Here's the question: at which biaxial strain in the (0001) plane does the mean nearest-neighbour distance of Al2S3 (P6_1) reach 2.273 Å, to within 0.001 Å? We answer it with PBE calculations in ABINIT. The runs available to us cover -1, 0, +1 and +2 %, and nothing in between.

Starting with 0 %, the result is 2.267 Å. So far the result is too low. We know that stretching a crystal usually moves its atoms apart. That points us to +1 %, which comes out at 2.270 Å.

Put a straight line through the last two results and it crosses the target around +2.0 %. The closest setting on offer is +2 %, which gives 2.273 Å. Close enough to 2.273 Å, and the search ends after three runs.